## Picking one of the crystals that contain selenium by its density

We have 13 crystals that contain selenium. We want one with a density of 5.294 g/cm³, give or take 0.100 g/cm³. Each candidate is calculated separately with HSE06 in VASP. We do know the mean atomic mass of every candidate. The table lists it:

| candidate | structure | mean atomic mass (u) |
|---|---|---|
| Na2Se | Pn-3m | 41.65 |
| GaAgHg2Se4 | I-42m | 111.83 |
| InCuSe2 | I-42d | 84.08 |
| ZnCd3Te2SeS | Pm | 96.11 |
| SnSeS | Pc | 76.58 |
| InCd2CuSe4 | I-42m | 89.88 |
| Li2HgSiSe4 | I-42m | 69.80 |
| Ca3SnSe4 | Pm-3m | 69.35 |
| ZnCd3Se3S | Amm2 | 83.95 |
| AuIrSe2 | R-3m | 136.78 |
| Ga2Se3 | Cc | 75.27 |
| MgZn3Se4 | P-4m2 | 67.04 |
| BeSe | NiAs type | 43.99 |

Here is a rule of thumb for crystals that contain selenium. When the mean atomic mass is higher, the density is mostly higher, too. Earlier results support this, and we use it to choose.

The search begins with MgZn3Se4. Its density is 4.660 g/cm³. We fell short. So we pick Ga2Se3, which has a higher mean atomic mass of 75.27 u. The result is 4.933 g/cm³. Draw a straight line through the last two results. It puts the target at a mean atomic mass of about 86.15 u. Of the crystals left, InCuSe2 comes nearest, at 84.08 u. It gives 5.612 g/cm³. A linear estimate from the last two points says the mean atomic mass should be about 79.95 u. The closest remaining candidate is SnSeS, with 76.58 u. Its result is 4.012 g/cm³. Use the last two results for a linear estimate. It gives a mean atomic mass near 82.59 u. The best match left is ZnCd3Se3S, at 83.95 u, which gives 5.243 g/cm³. That result falls inside the tolerance. The search ends here with this crystal, after five runs.